This entry tracks a search for the share of Hg replaced by Cd that brings the mean nearest-neighbour distance of HgTe (zinc blende) to 2.8402 Å, within 0.0002 Å, using PET-MAD-S 1.6 calculations in UPET. Bear in mind that we can only look at 0, 25, 50, 75 and 100 %, since those are the settings for which runs can be done here.

At 25 %, the starting point, the result is 2.8407 Å. Too high so far, and one point is not enough to choose a direction. The second run, at 75 %, gives 2.8388 Å. The results at 25 % and 75 % fall on either side of the target. A run at 50 %, in between, gives 2.8395 Å. Here the available settings are simply too coarse. The target of 2.8402 Å falls between neighbouring settings 25 % and 50 %, and neither result is within the tolerance. Interpolating in a straight line gives about 35 %. The closest actual result is 2.8407 Å, for 25 %.